This brief records a search among 12 crystals of space group P-43m for an effective electron mass of 0.196 mₑ (tolerance 0.010 mₑ). Each candidate is calculated in turn with GPAW at the PBEsol level. For each candidate, the minimum direct gap has already been calculated. These values are as follows.

| candidate | minimum direct gap (eV) |
|---|---|
| Ge3C5 | 1.6 |
| Cu4ICl3 | 0.6 |
| Al4Sb3P | 0.9 |
| Au4PF | 0.4 |
| RbK3Na4Se4 | 2.0 |
| CaLi3GaTe4 | 0.6 |
| Mg3Ag2Te4 | 0.8 |
| Ga3AlAs4 | 0.7 |
| Ca4Cl5F3 | 5.1 |
| Sr4Cl5F3 | 5.1 |
| NaAg3I4 | 1.7 |
| Mg4Cl5F3 | 3.4 |

Previous calculations on crystals of space group P-43m show that a larger effective electron mass is mostly found together with a larger minimum direct gap. The next candidate is chosen with this in mind.

1. The search starts with RbK3Na4Se4, and the result is 0.275 mₑ.
2. The last value being too high, Ge3C5 follows, with a smaller minimum direct gap of 1.6 eV. It returns 0.344 mₑ.
3. For Ge3C5, the result departs from the target despite the trend, which indicates that factors other than minimum direct gap play a part. The search goes on. Being too high, the last result points to a smaller minimum direct gap. Au4PF, with 0.4 eV, is calculated next and gives 0.133 mₑ.
4. A straight line through the last two results puts the target at a minimum direct gap of about 0.8 eV. Of the remaining candidates, Mg3Ag2Te4 comes closest (0.8 eV), and it gives 0.089 mₑ.
5. The value for Mg3Ag2Te4 runs counter to the rule of thumb, moving away from the target. Minimum direct gap is therefore not the sole guide, and further candidates are considered. Being too low, the last result points to a larger minimum direct gap. Al4Sb3P, with 0.9 eV, is calculated next and gives 0.203 mₑ.

Since the value is sufficiently close to the target of 0.196 mₑ, this is the crystal that was being looked for. The search required five runs.